Problem: find the share of Sb replaced by P for which the calculated lattice parameter c of ZnSnSb2 (I-42d) lies within 0.0700 Å of 12.1907 Å. Method: PBEsol, in VASP. Only the following settings are available for runs: 0, 25, 50, 87.5 and 100 %.

We begin at 0 % and obtain 12.5884 Å. The result at the extreme setting exceeds the target, which leaves settings on a single side. Of these, 50 % is the next to run, and it returns 11.8300 Å. A straight line through the last two runs reaches the target at about 26 %. The nearest available setting is 25 %, which gives 12.2211 Å. With 12.2211 Å at 25 %, the target is met. In total we needed three runs.